Screening crystals of space group P-6 for a target volume per atom

For 15 crystals of space group P-6 I look for a volume per atom of 11.89 Å³, allowing 0.20 Å³. The volume per atom is calculated in VASP with PBE, one candidate after another. The mean atomic mass of each candidate is already known and is listed below.

| candidate | mean atomic mass (u) |
|---|---|
| Dy2Fe12P7 | 57.71 |
| ZrCrO2 | 43.80 |
| Sm2Fe12P7 | 56.56 |
| Dy2Ti3Ni9As7 | 72.44 |
| Pt6Si2Ge | 144.36 |
| TiTa2N3 | 75.30 |
| Ta2Nb2VMoN6 | 64.89 |
| Ta2Nb2RuMoN6 | 69.06 |
| Pt6SiGeSn | 154.43 |
| Sc2Ni12P7 | 48.15 |
| NbVCrN3 | 39.64 |
| TaNb2V3C6 | 49.30 |
| Tm2Cr3Ir9As7 | 130.87 |
| Na5Ni9As7 | 55.60 |
| Tb2Fe9Ni3As7 | 72.43 |

Among crystals of space group P-6, a higher mean atomic mass has mostly gone with a larger volume per atom in earlier results. I let this guide which candidate to try.

I start with NbVCrN3 and obtain 10.10 Å³. That is too low, so I turn to a crystal with a higher mean atomic mass: Dy2Ti3Ni9As7, whose mean atomic mass is 72.44 u. It gives 14.43 Å³. A linear estimate from the last two results places the target near a mean atomic mass of 53.20 u. The closest remaining candidate is Na5Ni9As7 (55.60 u). It gives 15.30 Å³. This goes against the rule: Na5Ni9As7 lies further from the target than before. So mean atomic mass alone does not settle the matter, and I continue. To bring the value down I take ZrCrO2, whose mean atomic mass of 43.80 u is lower. It yields 11.66 Å³. From the last two results, a straight line points to a mean atomic mass of about 44.55 u. I take Sc2Ni12P7, whose mean atomic mass of 48.15 u is the closest remaining, and get 11.94 Å³. So this is the crystal the search was meant to find.